Search for a target Debye temperature among crystals of two elements

Among 11 crystals of two elements, we searched for one with a Debye temperature of 638 K to within 20 K. Each candidate was calculated in turn with r2SCAN as implemented in the unnamed plane-wave code.

The table below lists the volume per atom of each candidate, taken from earlier calculations.

```json
[
  {"candidate": "TiAl3", "structure": "Cu3Au type", "volume per atom (Å³)": 15.472},
  {"candidate": "CdO", "structure": "zinc blende", "volume per atom (Å³)": 16.308},
  {"candidate": "TaPd", "structure": "R-3m", "volume per atom (Å³)": 16.323},
  {"candidate": "Mg3As2", "structure": "P-3m1", "volume per atom (Å³)": 21.174},
  {"candidate": "Mn2N", "structure": "P-31m", "volume per atom (Å³)": 9.954},
  {"candidate": "IrSn2", "structure": "fluorite", "volume per atom (Å³)": 21.524},
  {"candidate": "Cr2N", "structure": "P-31m", "volume per atom (Å³)": 9.468},
  {"candidate": "GaCo", "structure": "CsCl type", "volume per atom (Å³)": 11.503},
  {"candidate": "Cr3Ge2", "structure": "P-6m2", "volume per atom (Å³)": 13.680},
  {"candidate": "ZnPt", "structure": "P4/mmm", "volume per atom (Å³)": 14.152},
  {"candidate": "PtSi2", "structure": "Pnnm", "volume per atom (Å³)": 15.982}
]
```

In earlier results for crystals of two elements, crystals whose volume per atom is larger mostly have a lower Debye temperature. We rely on this trend when selecting candidates.

1. We started with PtSi2, which gave 393 K.
2. With the result below the target, we turned to Mn2N, whose volume per atom of 9.954 Å³ is smaller. It yielded 640 K.

It is therefore the crystal that was looked for. The search required two runs.